## A target band gap among crystals with the zinc-blende structure that contain carbon

Suppose we want a crystal with a band gap of 1.4 eV, give or take 0.1 eV, among 8 crystals with the zinc-blende structure that contain carbon. We calculate the band gap of the candidates one by one with PBE, using FLEUR. Before these calculations, the structures had been relaxed with another method, PBEsol.

Here are the candidates with their mean atomic mass, which is known in advance.

<table>
<tr><th>candidate</th><th>mean atomic mass (u)</th></tr>
<tr><td>TaC</td><td>96.5</td></tr>
<tr><td>HfC</td><td>95.3</td></tr>
<tr><td>MoC</td><td>54.0</td></tr>
<tr><td>SiC</td><td>20.0</td></tr>
<tr><td>ZrC</td><td>51.6</td></tr>
<tr><td>TiC</td><td>29.9</td></tr>
<tr><td>GeC</td><td>42.3</td></tr>
<tr><td>NbC</td><td>52.5</td></tr>
</table>

Our choice was guided by earlier results for crystals with the zinc-blende structure that contain carbon, which show that those with a higher mean atomic mass mostly have a smaller band gap.

The first candidate is MoC, and its band gap comes out as 0.0 eV. Since we are below the target, we look for a lower mean atomic mass. For SiC it is 20.0 u, and the result is 1.4 eV. This is the crystal we were looking for, so the search ends here after two runs.